# Locating the pressure at which NiCu (Cmmm) attains a given lattice parameter c

To establish the pressure that gives NiCu (Cmmm) a lattice parameter c of 4.206 Å (tolerance 0.005 Å), a series of EAM calculations was performed with LAMMPS 22 Jul 2025. Runs are available at 0, 3, 6, 9 and 12 GPa and at no other settings.

The first calculation, at 0 GPa, gave 4.219 Å.

The value obtained so far was too high. Since pressure usually shortens the lattice parameters, the next run used 3 GPa, which gave 4.196 Å.

Although the target of 4.206 Å is bracketed by the results for 0 GPa and 3 GPa, two neighbouring settings, neither lies within the tolerance, so the search stops without a match. The closest result is 4.196 Å, obtained with 3 GPa. Interpolating linearly, the target would be reached at roughly 1.7 GPa.